# Search of crystals of three elements for a given density

Target: density of 10.0 g/cm³, tolerance 0.2 g/cm³, among 11 crystals of three elements. Density is computed per candidate, using PBE in GPAW. Available beforehand: mean atomic mass for every candidate.

```
candidate            mean atomic mass (u)
AlCu2Mo (P4/mmm)                    62.51
TiPdGe (P-62m)                      75.64
Ti2CN (Imm2)                        30.44
BaMg2P2 (P-3m1)                     49.58
LiMgP (P4/nmm)                      20.74
SrCaF4 (P4/mmm)                     33.95
CsRbAu2 (P4/mmm)                   153.08
ZrSi5C6 (P3m1)                      25.31
Ti3InC (Pm-3m)                      54.09
CaIn2As2 (P6_3/mmc)                 83.91
LuGaPb (Imma)                      150.63
```

Among crystals of three elements, earlier results link a higher mean atomic mass to a higher density in most cases. The search uses this to pick the next candidate. The first crystal calculated is BaMg2P2, with a density of 3.2 g/cm³. This lies below the target. A crystal with a higher mean atomic mass is tried next: LuGaPb, at 150.63 u. The result is 9.9 g/cm³. This crystal meets the target within tolerance. The search stops here.